The question here is at which strain along [001] under uniaxial stress the band gap of LaYAl2O6 (I-42m) reaches 3.83 eV, within 0.01 eV. Calculations with PBE in CP2K 2026.2 are used to answer it. The crystal structures had been relaxed with PBEsol before these calculations were run. Calculations can be run only at the following settings: -4.5, -3, -1.5 and 0 %.

A first run at 0 % gives 3.62 eV. The starting setting sat at the edge of what is available, and the value it produced is too low. That leaves only settings on one side. Running -3 % next gives 3.83 eV. That is within the accepted range of the target, so the search finishes here.